For 13 crystals that contain cadmium, the task is to find one whose bulk modulus equals 34.93 GPa within 3.00 GPa, by calculating the bulk modulus of single candidates in Quantum ESPRESSO with PBEsol. The following values of volume per atom were taken from earlier calculations on the candidates.

| candidate | structure | volume per atom (Å³) |
|---|---|---|
| ZnCdTe2 | R3m | 31.07 |
| Ca3TlCd2 | P-3m1 | 27.03 |
| LiCdAs | half-Heusler | 20.26 |
| Cd4Te3Se | Pmm2 | 32.73 |
| CdZnS2 | P-4m2 | 21.81 |
| ScCd | CsCl type | 21.18 |
| Mg2ZnCdO4 | Pm | 12.85 |
| Sc3CdC | Pm-3m | 18.35 |
| Cd3BN3 | P4/mmm | 13.27 |
| Cd6SeS5 | P3m1 | 25.38 |
| NaCdCl3 | cubic perovskite | 27.07 |
| InCd3 | Cu3Au type | 21.75 |
| ZrTiCd2O6 | R3 | 12.44 |

Earlier results for crystals that contain cadmium show that those with a larger volume per atom mostly have a lower bulk modulus. This is used to guide the choice of candidates. The search begins with ScCd, giving 77.79 GPa. Since the value was above the target, NaCdCl3 was tried next, with a larger volume per atom of 27.07 Å³. The result was 35.69 GPa. A suitable crystal has been found in NaCdCl3, with 35.69 GPa, after two runs in total.